**Selection of crystals of three elements with a given effective electron mass**

Using RPBE in GPAW 26.7.0, the effective electron mass of 16 crystals of three elements is calculated one candidate at a time until one lies within 0.020 mₑ of 0.094 mₑ. Before these calculations, all structures had been relaxed with PBEsol. Earlier calculations give the minimum direct gap for every candidate, as shown in the following table.

<table>
<tr><th>candidate</th><th>structure</th><th>minimum direct gap (eV)</th></tr>
<tr><td>MgZnSe2</td><td>R3m</td><td>1.8</td></tr>
<tr><td>InAlSb2</td><td>P3m1</td><td>0.6</td></tr>
<tr><td>InPS4</td><td>I-4</td><td>2.6</td></tr>
<tr><td>Zn4TeS3</td><td>P3m1</td><td>0.5</td></tr>
<tr><td>NaInCl4</td><td>R-3m</td><td>2.5</td></tr>
<tr><td>GaBiO3</td><td>P6_3/mmc</td><td>1.9</td></tr>
<tr><td>LuGa3O6</td><td>Cm</td><td>2.4</td></tr>
<tr><td>ScGaO3</td><td>P6_3/mmc</td><td>3.1</td></tr>
<tr><td>In2SeS</td><td>Pmn2_1</td><td>1.4</td></tr>
<tr><td>LuGaO3</td><td>P6_3/mmc</td><td>2.9</td></tr>
<tr><td>B2PN</td><td>P3m1</td><td>0.9</td></tr>
<tr><td>ZrHfO4</td><td>Pc</td><td>4.0</td></tr>
<tr><td>GaAlN2</td><td>C2</td><td>2.3</td></tr>
<tr><td>ZrSnSe4</td><td>I-4</td><td>1.1</td></tr>
<tr><td>ZnBe3O4</td><td>Amm2</td><td>3.7</td></tr>
<tr><td>MgCd4O5</td><td>I-4</td><td>0.4</td></tr>
</table>

For crystals of three elements, earlier results indicate that the effective electron mass is mostly larger where the minimum direct gap is larger. The choice of candidates follows this.

The search begins with GaBiO3. Its effective electron mass is 0.316 mₑ. The value is too high, so we turn to B2PN, whose minimum direct gap is smaller at 0.9 eV. Its result is 0.418 mₑ. Contrary to the rule of thumb, B2PN lies further from the target. The minimum direct gap alone does not decide the result, and the search goes on. Being above the target, this calls for a smaller minimum direct gap. MgCd4O5, at 0.4 eV, gives 0.107 mₑ. The crystal matches the target value 0.094 mₑ within the tolerance, which ends the search.